We determine, through calculations with PET-MAD-S 1.6 in UPET 0.3.1, the biaxial strain in the (001) plane at which the density of SrTiO3 (cubic perovskite) equals 5.17 g/cm³ within 0.01 g/cm³. Only the settings -0.75, 0, +0.75 and +1.5 % were available for the calculations, and any answer must be drawn from them.

Starting at +0.75 %, the calculation returns 5.06 g/cm³. The value so far was too low. Because stretching a crystal usually lowers its density, the next run used -0.75 %, which gave 5.17 g/cm³. The result falls within the tolerance, which ends the search after two runs.